Searching single layers for a target effective electron mass

In this example we had 11 single layers and wanted to find one with an effective electron mass of 2.78 mₑ, within 0.03 mₑ. We calculated the effective electron mass with PBE in FLEUR MaX-R8.1, one candidate at a time. For each candidate, the band gap was available from earlier calculations, and we gathered these values into the table below.

| candidate | band gap (eV) |
|---|---|
| Sc2TeSeS | 1.063 |
| PbBr2 | 2.753 |
| Sn3Se5S | 0.885 |
| PbCl2 | 3.082 |
| InGeBiS4 | 0.304 |
| YCl3 | 5.115 |
| BiCl3 | 3.380 |
| ZnCdBr4 | 3.292 |
| Zr3Se5S | 0.589 |
| Bi2TeSeS | 1.213 |
| ZnCdF4 | 3.980 |

From earlier results we knew that, for single layers, the effective electron mass mostly rose with the band gap. So when we needed a larger effective electron mass, we looked at candidates with a larger band gap.

1. We began with InGeBiS4 and obtained an effective electron mass of 0.18 mₑ.
2. This was too low, so next we chose a crystal with a larger band gap: YCl3, whose band gap is 5.115 eV. It gave 2.77 mₑ.

Its result fell within the tolerance of the target, and we ended the search after two runs.